We look for a crystal among 9 crystals that contain phosphorus whose maximum zone-centre phonon frequency without LO shift is 1307 cm⁻¹, to within 10 cm⁻¹. Each candidate is calculated in turn, using HSE06 in the unnamed code. For each candidate, the mean nearest-neighbour distance is already available from earlier calculations. These values are collected in the following table.

```
candidate          mean nearest-neighbour distance (Å)
Ga3PN2 (Cmc2_1)                                  2.031
Ga3CuP2S2 (P-4m2)                                2.336
Sr2NiCuP2 (P-6m2)                                2.594
GePbP2 (I-42d)                                   2.479
CdP2 (Pna2_1)                                    2.301
GaAu5P (P4/mmm)                                  2.684
ZnSnAsP (R3m)                                    2.471
MgP2O6 (C2/m)                                    1.573
MoP2 (Cmc2_1)                                    2.256
```

The choice of candidates follows a trend seen in earlier results for crystals that contain phosphorus. In these, a larger mean nearest-neighbour distance usually comes with a lower maximum zone-centre phonon frequency without LO shift.

1. We start with GaAu5P. The calculation gives 163 cm⁻¹.
2. The result falls short of the target. So we choose Ga3PN2, whose mean nearest-neighbour distance is smaller at 2.031 Å. Its result is 629 cm⁻¹.
3. This is too low. A crystal with a smaller mean nearest-neighbour distance is next: MgP2O6, with 1.573 Å. It gives 1304 cm⁻¹.

This is the crystal that was looked for. No further candidates need to be checked.